### Screening crystals that contain vanadium for a target density

In this protocol the density of 10 crystals that contain vanadium is calculated one crystal after the other with PW91 in SIESTA until one of them reaches 6.58 g/cm³ within 0.20 g/cm³. To guide the search, we use the mean atomic mass, which is known for each candidate and is shown below.

| candidate | mean atomic mass (u) |
|---|---|
| Hf2TaNbV8 (R3m) | 87 |
| V2Cd2O7 (C2/m) | 40 |
| VN (wurtzite) | 32 |
| V3WO8 (Pmmm) | 39 |
| Sc2V (P-6m2) | 47 |
| VAlC2 (R-3m) | 25 |
| V3Ga (Cmmm) | 56 |
| VInAg2O5 (P4mm) | 51 |
| TaNbV2O10 (Pm) | 38 |
| V2W2CN3 (Pmm2) | 65 |

Among crystals that contain vanadium, a higher mean atomic mass has in earlier results mostly gone together with a higher density. The search uses this to decide which candidate to try.

The search starts with VAlC2, whose density is calculated to be 4.52 g/cm³.

The result is below the target, so we continue with V2Cd2O7, a candidate with a higher mean atomic mass (40 u), and obtain 4.59 g/cm³.

Because the last result is too low, we move to VInAg2O5, whose mean atomic mass of 51 u is higher. The calculation yields 6.17 g/cm³.

The straight line through the last two results hits the target near 54 u in mean atomic mass. Of the crystals left, V3Ga is nearest, with 56 u. It comes out at 6.62 g/cm³.

That agrees with the target of 6.58 g/cm³ closely enough, so this is the crystal in question, and the search stops.